A target work function among films with (100) faces

The aim is to find which of 11 films with (100) faces has a work function of 4.51 eV, within 0.09 eV. The work function is calculated for one candidate at a time with PBEsol in Quantum ESPRESSO. The table below lists the mean nearest-neighbour distance of every candidate, taken from earlier calculations.

| candidate | crystal structure | film | mean nearest-neighbour distance (Å) |
|---|---|---|---|
| MoSiGe(100) | I4mm | 11.4 Å | 2.586 |
| IrO2(100) | rutile | 6.7 Å | 1.947 |
| RuWO4(100) | Cmmm | 10.1 Å | 1.921 |
| TiSiGe(100) | Fdd2 | 3.7 Å | 2.484 |
| AlNiCu(100) | I4mm | 4.4 Å | 2.436 |
| Mn2RuGe(100) | Ama2 | 6.1 Å | 2.487 |
| LaNiPtSi2(100) | I4mm | 8.3 Å | 2.483 |
| TiRuO4(100) | P-42_1m | 4.6 Å | 1.828 |
| Hf3Ge2(100) | P4/mbm | 10.7 Å | 2.683 |
| TiAl2Cu(100) | Pmn2_1 | 4.1 Å | 2.515 |
| WMoO4(100) | Cmmm | 13.9 Å | 1.942 |

The choice was guided by earlier results for films with (100) faces, among which those with a larger mean nearest-neighbour distance mostly have a smaller work function.

The first candidate is WMoO4(100), and its work function comes out as 5.48 eV. The value lies above the target. The next candidate, AlNiCu(100), has a larger mean nearest-neighbour distance of 2.436 Å and gives 4.50 eV. The search stopped here, since this crystal gives the required value within the tolerance.